### Tuning the mean nearest-neighbour distance of B5As2P3 (R3m) by biaxial strain in the (0001) plane

Question: at which biaxial strain in the (0001) plane does the mean nearest-neighbour distance of B5As2P3 (R3m) reach 2.008 Å, within 0.001 Å? Calculations with GFN1-xTB in tblite answer it. Only the following settings are available: 0, +1, +2 and +3 %.

Start at +1 %. Result: 2.001 Å.
Because stretching a crystal usually moves its atoms apart and the current value is too low, the next setting to try is +2 %. This yields 2.006 Å.
The value moved toward the target but did not reach it. A run further on, at +3 %, gives 2.008 Å.
The target was 2.008 Å. This result is within the tolerance, so the search ends.